### The density of crystals that contain carbon: a search for a target value

Our question: which of 14 crystals that contain carbon has a density of 8.607 g/cm³, within 0.300 g/cm³? We calculate the density for one candidate at a time, with rVV10 in the unnamed code. The mean atomic mass needs no new calculation. Here are the known values for all candidates.

```
candidate	structure	mean atomic mass (u)
TaSiSnC	P3m1	84.9
HgH14C14N2Cl2O	P-1	14.6
SnAs2H22C16Br6F2	P-1	20.4
P2H2C9S2Cl2	P-1	18.1
CoC2S2N2	C2/m	25.0
Te2H3C4NO	P-1	30.6
SiPb3C2	P3m1	112.3
AgCNO	Cmcm	37.5
HgH3CSO3	C2/c	32.9
H3C5	P2_1/c	7.9
NbSi2C3	P3m1	30.9
HfSiSnC	P3m1	84.3
Te2C	Pnma	89.1
PH2SeC8F3	P-1	17.7
```

Among crystals that contain carbon, a higher mean atomic mass mostly goes with a higher density. This guides our choice.

1. The first candidate is P2H2C9S2Cl2. Its density comes out at 1.987 g/cm³.
2. To bring the value up, the next candidate has a higher mean atomic mass: SiPb3C2 (112.3 u). The result is 8.655 g/cm³.

This crystal is the one we were looking for.